## How the lattice parameter a of ZrPbS (P4/nmm) depends on pressure: status of the search

This part concerns ZrPbS (P4/nmm). Using SevenNet-l3i5 calculations in SevenNet, I search for the pressure at which its lattice parameter a is 3.951 Å, give or take 0.002 Å. Runs are possible only at 0, 0.5, 1 and 1.5 GPa, so the answer has to come from these settings.

I started at 0 GPa, which gives 3.968 Å. The value so far was too high. Since pressure usually shortens the lattice parameters, I moved to 0.5 GPa, on the side this points to, and obtained 3.956 Å. The result is still short of the target, so I went further, to 1 GPa. The result there is 3.945 Å. I end this search without a setting that fits. The results for the neighbouring settings 0.5 GPa and 1 GPa lie on either side of 3.951 Å, yet both fall outside the tolerance. I report 0.5 GPa as the closest, with 3.956 Å, and note that a straight line between the two results would reach the target at about 0.73 GPa.